# Setting the density of Hf2CoNi3Si4 (C222) through the choice of biaxial strain in the (100) plane

We seek the biaxial strain in the (100) plane at which the density of Hf2CoNi3Si4 (C222) reaches 8.781 g/cm³ within 0.010 g/cm³, using calculations with PBE in VASP 6.6.1. The accessible settings are limited to -2.25, -1.5, -0.75 and 0 %.

A first run at 0 % gives 8.611 g/cm³. The current value is too low, and stretching a crystal usually lowers its density. Accordingly, −0.75 % is tried next and yields 8.685 g/cm³. A straight line through the last two runs reaches the target at about −1.72 %. The nearest available setting, −1.5 %, gives 8.754 g/cm³. Right direction, but not far enough. The next run, at −2.25 %, gives 8.814 g/cm³. The search ends without a match: −2.25 % and −1.5 % are adjacent settings whose results bracket 8.781 g/cm³, but both lie outside the tolerance. −1.5 % comes closest, at 8.754 g/cm³, and a straight line between the two results meets the target near −1.84 %.